## Setting biaxial strain in the (0001) plane for a target band gap in Zn2GeSnO6 (R3)

Which biaxial strain in the (0001) plane gives Zn2GeSnO6 (R3) a band gap of 1.80 eV? The tolerance is 0.02 eV. Runs with PBE in GPAW settle this. Runs are available only at the following settings: -2, -1, 0, +1 and +2 %.

Run one is at −1 %. It gives 1.76 eV.

This falls short of the target. A second setting is tried to see the trend. At 0 % the result is 1.65 eV.

The last change made matters worse. The setting −2 % lies on the other side. It yields 1.86 eV.

No available setting meets the target of 1.80 eV. The two neighbouring settings −2 % and −1 % bracket it. Both results fall outside the tolerance. The nearest is −1 %, which gives 1.76 eV. Linear interpolation puts the target near −1.4 %.